Exercise: at which pressure does the volume per atom of CsF (rock salt) reach 22.8 Å³, within 0.2 Å³? We answer this with calculations using PBEsol in GPAW. A calculation is possible at 0, 2, 4 and 6 GPa, but at no other setting.

At 0 GPa, the first calculation gives 26.5 Å³. The value so far is too high. We know that pressure lowers the volume per atom. So the next setting is 4 GPa, on the side this points to. It gives 23.6 Å³. Fit a straight line to the last two points. The target falls at about 5.1 GPa. So the next run is at 6 GPa. It gives 22.7 Å³. That is within the tolerance, and no further run is needed.